To find the biaxial strain in the (010) plane at which IrRu3O8 (Cmmm) attains a volume per atom of 10.83 Å³, within 0.03 Å³, we performed a series of r2SCAN calculations with VASP. Since runs are possible only at -2, -1, 0, +1 and +2 %, the answer is restricted to these values.

The first calculation, at 0 %, gives 10.51 Å³. It is known that stretching a crystal usually gives it more volume. As the current result was too low, this pointed to +2 % as the next setting, and the run there gave 10.83 Å³. This is close enough to the target of 10.83 Å³ to fall within the tolerance, which ended the search.